Calculations with PBE in VASP 6.6.1 were used to determine the strain along [11-20] under uniaxial stress at which the uniaxial stress of GaN (wurtzite) reaches 2.8 GPa, within 0.3 GPa. No settings other than -1, -0.5, +0.5 and +1 % were considered in the calculations.

The first run, at +0.5 %, gives 1.4 GPa. The next run used +1 %, which gave 2.7 GPa. This setting was chosen on the side indicated by physics, since more stretching needs more tensile stress and the preceding value was too low. This value lies within the tolerance, so the search was concluded after two runs.